The question is which biaxial strain in the (100) plane brings the mean nearest-neighbour distance of WMoSe2S2 (Cm) to 2.436 Å within 0.001 Å. I calculate this with PBE+D3(BJ) in VASP. My calculations cover -1.5, -0.75, 0, +0.75 and +1.5 % and nothing else.

The run at 0 % comes first and gives 2.443 Å. The last result was too high. Since stretching a crystal usually moves its atoms apart, the target lies toward -0.75 %, and that run gave 2.439 Å.

From a straight line through the last two points, the target should lie at about -1.31 %. The closest setting I can use is -1.5 %, and it gives 2.434 Å. Between -1.5 % and -0.75 % there is no further setting to try, and the target of 2.436 Å lies between their results. Neither result is within the tolerance, so I report the closer one, -1.5 %, with 2.434 Å. Linear interpolation suggests the target would be reached at about -1.20 %.